# Worked solution: a target minimum direct gap among films that contain zinc

Here I look among 11 films that contain zinc for one with a minimum direct gap of 3.245 eV within 0.080 eV, calculating each candidate in turn with PBEsol in GPAW. I start from the mean nearest-neighbour distances found in earlier calculations, listed here for each candidate.

| candidate | crystal structure | film | mean nearest-neighbour distance (Å) |
|---|---|---|---|
| ZnSiO3(11-20) | R3m | 6.3 Å | 1.742 |
| ZnCdSe2(010) | Pmc2_1 | 14.4 Å | 2.482 |
| Zn2CdHgS4(010) | Cm | 7.9 Å | 2.328 |
| RbKZn2P2(11-20) | – | 8 Å, Rb at the surface | 2.552 |
| MgZnSe2(10-10) | P6_3mc | 7.1 Å | 2.411 |
| Zn2BeSeS2(010) | Imm2 | 22.2 Å | 2.189 |
| Mg2ZnO3(001) | I4/mmm | 19.0 Å | 2.102 |
| ZnCd4Se3S2(100) | Imm2 | 4.2 Å | 2.411 |
| KZnP(11-20) | – | 8 Å, K at the surface | 2.541 |
| ZnTe(10-10) | P6_3mc | 5.0 Å | 2.489 |
| BaSrZnAs2(11-20) | P3m1 | 6.6 Å | 2.725 |

Earlier results for films that contain zinc show that those with a larger mean nearest-neighbour distance mostly have a smaller minimum direct gap. I use this to choose the next candidate. My first choice is Zn2BeSeS2(010), which gives 2.568 eV. The result is below the target. Next I try Mg2ZnO3(001), whose mean nearest-neighbour distance is smaller (2.102 Å), and obtain 3.196 eV. This is the crystal I was looking for, found after two runs.